Selection of a crystal with a prescribed minimum direct gap from single layers that contain chlorine

This record addresses the following question: which of 10 single layers that contain chlorine has a minimum direct gap of 4.879 eV, within 0.100 eV? The minimum direct gap is calculated for one candidate at a time with r2SCAN+D3(BJ) in GPAW 26.7.0.

For reference, the mean nearest-neighbour distances of the candidates, taken from earlier calculations, are as follows.

| candidate | mean nearest-neighbour distance (Å) |
|---|---|
| BiClO | 2.56 |
| GaTeCl | 2.34 |
| SbAsI3Cl3 | 2.50 |
| CdCl2 | 2.64 |
| CaZnCl4 | 2.52 |
| AlCl3 | 2.32 |
| BeCl2 | 2.26 |
| BiTeCl | 2.97 |
| Mg3ICl5 | 2.55 |
| CaCdCl4 | 2.66 |

In earlier results for single layers that contain chlorine, the minimum direct gap was mostly smaller when the mean nearest-neighbour distance was larger. This tendency is used to select among the candidates. For Mg3ICl5, the first crystal calculated, the minimum direct gap is 5.864 eV. As the result exceeds the target, the next candidate should have a larger mean nearest-neighbour distance. CaCdCl4, with 2.66 Å, yields 4.896 eV. This value lies within the tolerance, which identifies the crystal sought. The search stops after two runs.